# Which of the crystals of two elements has the wanted volume per atom

Our goal is a volume per atom of 27.59 Å³, within 0.70 Å³, among 11 crystals of two elements. We run revPBE in the unnamed plane-wave code on one candidate at a time. We already know the mean atomic mass of all candidates. Here it is:

```
candidate,structure,mean atomic mass (u)
TaC,rock salt,96.48
InSb3,Fm-3m,120.03
GaAs,zinc blende,72.32
SnTe,CsCl type,123.16
MgS,rock salt,28.18
Si3N4,P-43m,20.04
AlP,zinc blende,28.98
InP,zinc blende,72.90
YSb,rock salt,105.33
InP,rock salt,72.90
PbO2,fluorite,79.73
```

We can use a trend from earlier results here. For crystals of two elements, those with a higher mean atomic mass mostly also have a larger volume per atom.

First we calculate GaAs and get 24.23 Å³. That is too low, so we move to a crystal with a higher mean atomic mass: TaC, at 96.48 u. It gives 11.31 Å³. The result for TaC breaks the rule of thumb, a reminder that the mean atomic mass is not the only factor. The search continues. We are below the target. The next crystal, SnTe, has a higher mean atomic mass (123.16 u) and gives 29.72 Å³. The last two results give a linear estimate of about 120.07 u for the mean atomic mass. Of the crystals still left, InSb3 is closest at 120.03 u. Its result is 27.79 Å³. This is the crystal we were looking for, so the search stops here.